Using PBEsol in Quantum ESPRESSO, we seek the biaxial strain in the (111) plane for which the band gap of MgO (rock salt) comes to 3.96 eV, allowing a tolerance of 0.04 eV. Because the runs could be performed only at -1.5, 0, +1.5 and +3 %, the search for the wanted value is restricted to these settings.

A first calculation at -1.5 % gives 4.82 eV.

With the first run at a limit of the range and its value too high, the search could move in one direction only. It turned next to 0 %, and the result was 4.63 eV.

The direction was right, the distance not yet sufficient, so the next run at +1.5 % gives 4.30 eV.

Following a linear estimate of about +3.0 % from the last two runs, we take the closest available setting, +3 %, which gives 3.98 eV.

This meets the target of 3.96 eV within the tolerance, and the search stops.